Finding the pressure that gives AlPt (P2_13) the wanted minimum optical phonon frequency

We want to find the pressure at which AlPt (P2_13) has a minimum optical phonon frequency of 100.6 cm⁻¹, within 0.6 cm⁻¹. The runs are done with PET-OMAD-S in UPET. Keep in mind that calculations are available only at 0, 2.5, 5 and 7.5 GPa, so the answer has to be one of these settings.

We start at 0 GPa and obtain 89.6 cm⁻¹. A value that is too low at an extreme setting leaves only one direction open. Accordingly, 2.5 GPa was examined next, and it gave 93.7 cm⁻¹. From the last two runs, a linear estimate gives roughly 6.7 GPa. The closest available choice is 7.5 GPa, where we find 101.0 cm⁻¹. The target is met within the tolerance, and the search is complete.